## A target effective hole mass among crystals that contain molybdenum

For 9 crystals that contain molybdenum, vdW-DF-C09 calculations in SIESTA determine the effective hole mass one crystal at a time until one matches 1.1 mₑ within 0.1 mₑ. The calculations start from structures already relaxed with PBE+D3(BJ). Earlier calculations supply these values of the minimum direct gap for the candidates:

| candidate | structure | minimum direct gap (eV) |
|---|---|---|
| Mo4Se7S | P3m1 | 1.090 |
| WMo3S8 | Cm | 1.480 |
| WMo3S8 | Pmm2 | 1.433 |
| WMoSe3S | P3m1 | 1.324 |
| Mo2TeSe3 | P3m1 | 1.063 |
| WMo3S8 | Imm2 | 1.521 |
| WMoS4 | R3m | 1.604 |
| WMo3SeS7 | P3m1 | 1.285 |
| WMoSe2S2 | P3m1 | 1.488 |

The search draws on a trend from earlier results: crystals that contain molybdenum with a larger minimum direct gap mostly have a smaller effective hole mass.

The first candidate is WMo3S8 (Cm), with an effective hole mass of 0.7 mₑ.

The result falls short of the target. We pick Mo2TeSe3, with a smaller minimum direct gap of 1.063 eV, and obtain 1.1 mₑ.

This crystal meets the target, and the search ends.